The aim is to identify, among 13 crystals that contain gallium, a crystal with a transverse speed of sound within 0.09 km/s of 3.46 km/s. The transverse speed of sound is obtained with PET-OMAD-S in UPET for a single candidate at a time. The table below gives, for each candidate, the mean nearest-neighbour distance obtained in earlier calculations.

```json
[
  {"candidate": "Ga3InSb4", "structure": "P-4m2", "mean nearest-neighbour distance (Å)": 2.67},
  {"candidate": "YAlGaN3", "structure": "C2/m", "mean nearest-neighbour distance (Å)": 2.07},
  {"candidate": "Ga4AsP3", "structure": "I-42m", "mean nearest-neighbour distance (Å)": 2.37},
  {"candidate": "Ga3In2Sb2As3", "structure": "Imm2", "mean nearest-neighbour distance (Å)": 2.57},
  {"candidate": "Ga3InSb4", "structure": "R3m", "mean nearest-neighbour distance (Å)": 2.66},
  {"candidate": "Ga3InAsP3", "structure": "P3m1", "mean nearest-neighbour distance (Å)": 2.39},
  {"candidate": "YGa2N3", "structure": "P-3m1", "mean nearest-neighbour distance (Å)": 2.20},
  {"candidate": "Ga3CdPt2", "structure": "Pn-3m", "mean nearest-neighbour distance (Å)": 2.62},
  {"candidate": "Ga4Ag3", "structure": "I4/mmm", "mean nearest-neighbour distance (Å)": 2.85},
  {"candidate": "AlGaSbAs", "structure": "I2_12_12_1", "mean nearest-neighbour distance (Å)": 2.51},
  {"candidate": "GaIn2N3", "structure": "P-3m1", "mean nearest-neighbour distance (Å)": 2.23},
  {"candidate": "Ga4AsPN2", "structure": "P-42m", "mean nearest-neighbour distance (Å)": 2.11},
  {"candidate": "YScGaAu", "structure": "P-43m", "mean nearest-neighbour distance (Å)": 2.95}
]
```

Earlier results for crystals that contain gallium show that those with a larger mean nearest-neighbour distance mostly have a lower transverse speed of sound. This guides the choice of candidates.

The first calculation concerns Ga4Ag3, and the result is 0.92 km/s. A smaller mean nearest-neighbour distance is called for, as the last value was too low. For YAlGaN3, with a mean nearest-neighbour distance of 2.07 Å, the calculation gives 3.37 km/s. The search thus ends with this crystal, whose value matches the target of 3.46 km/s within the tolerance.